I looked for the biaxial strain in the (110) plane that brings the volume per atom of MgC2 (rutile) to 12.412 Å³, within 0.030 Å³, using PBEsol in Quantum ESPRESSO and trying one setting after another. Runs are possible only at -0.8, 0, +0.8 and +1.6 %, so that is the set of settings to choose from.

At 0 %, the first calculation came out at 12.582 Å³. The value so far was too high, and since stretching a crystal usually gives it more volume, the next setting had to lie on the side that corrects this. I chose −0.8 %, which gave 12.406 Å³. Since this lies within the tolerance, the search was complete after two runs. Interpolating between the runs, exactly 12.412 Å³ would be reached at about −0.773 %.